## Which of the crystals of space group P3m1 that contain gold has the desired maximum zone-centre phonon frequency without LO shift?

Calculations with SevenNet-l3i5 in SevenNet 0.13.0 are used to identify which of 10 crystals of space group P3m1 that contain gold reaches a maximum zone-centre phonon frequency without LO shift of 266 cm⁻¹, within 5 cm⁻¹. The candidates are treated one at a time.

For each candidate, the bulk modulus is already known from previous calculations:

```
candidate   bulk modulus (GPa)
InCuAu2                  90.97
Ga2Cu9Au                128.68
InAuPdSn                 80.52
InAuTeSe                 44.05
NiAuSn2                  90.26
CuAuSnBi                 75.77
GaAuPdSn                 84.47
Cu2AgAuSn4               67.81
AuPdSnSb                 86.33
In2Cu9Au                107.12
```

Among crystals of space group P3m1 that contain gold, previous calculations indicate that a higher bulk modulus usually goes with a higher maximum zone-centre phonon frequency without LO shift. This trend informs which candidate to examine next. For InAuPdSn, the first crystal examined, the result is 157 cm⁻¹. The result falls short of the target, and the search turns to a higher bulk modulus. The choice is Ga2Cu9Au, at 128.68 GPa, which yields 268 cm⁻¹. At 268 cm⁻¹, the value for Ga2Cu9Au satisfies the requirement, after two runs in all.